For In3AsP2 (Cm), at which share of In replaced by Al does the density come to 3.37 g/cm³ within 0.08 g/cm³? This is settled by PBE calculations in GPAW. Worth bearing in mind that runs are limited to 0, 33.3, 66.7, 83.3 and 100 %.

Starting at 100 %, the result is 2.77 g/cm³. As the opening run used the end-most setting and the result was too low, the search can only go one way from here. 83.3 % gave 3.21 g/cm³. Going the right way, though not yet far enough. At 66.7 % the result is 3.61 g/cm³. Closing this one unmatched. 83.3 % is the closest result (3.21 g/cm³), but like its neighbour it sits outside the tolerance. Since 3.37 g/cm³ lies between the results for 66.7 % and 83.3 %, a straight-line estimate puts it at about 77 %.